The question is which of 10 crystals of space group I4mm has a volume per atom of 18.94 Å³, within 0.30 Å³. We calculate the volume per atom with SevenNet-0 in SevenNet 0.13.0, one candidate at a time.

For each candidate we already know the mean atomic mass, as shown below.

```
candidate,mean atomic mass (u)
LaIn2SiGe,93.85
KYZn6P5,51.93
Sc3GaInN5,38.94
Sr2CaHf2O7,57.02
Sr3HfRuO7,54.53
Zr2HfCN2,66.83
LaNi2SiGe,71.40
Sr3ZrRuO7,47.26
LaPd2AsP,91.53
Sr3TiRuO7,43.65
```

A useful guide comes from earlier results for crystals of space group I4mm: where the mean atomic mass is higher, the volume per atom is mostly larger as well.

For the first candidate, LaIn2SiGe, the result is 24.70 Å³.

The result is above the target, which points to a crystal with a lower mean atomic mass. Next is Zr2HfCN2 (66.83 u), giving 12.37 Å³.

The target lies higher, so we went to a crystal with a higher mean atomic mass: LaPd2AsP, at 91.53 u, which gives 19.07 Å³.

This is within the tolerance, so this crystal is the one sought.